### Adjusting share of Cd replaced by Mn to reach a chosen lattice parameter a in CdTe (zinc blende)

This search varies the share of Cd replaced by Mn for CdTe (zinc blende). The target lattice parameter a is 6.4964 Å, within 0.0090 Å. Each run is a calculation with r2SCAN in the unnamed code. Runs are possible only at 0, 25, 50, 75 and 100 %.

Run 1 is at 0 %. It gives 6.5576 Å.

The first run used a setting at one end of the range. Its value was too high. Only settings on one side remain. The next run uses 50 %. It gives 6.4526 Å.

From the last two runs, a straight line puts the target at about 29 %. At 25 %, the closest setting, the run gives 6.5000 Å.

This matches 6.4964 Å within the tolerance. The search stops after three runs.

The runs are collected in the table below. The order is that of execution.

| share replaced (%) | a (Å) |
|---|---|
| 0 | 6.5576 |
| 50 | 6.4526 |
| 25 | 6.5000 |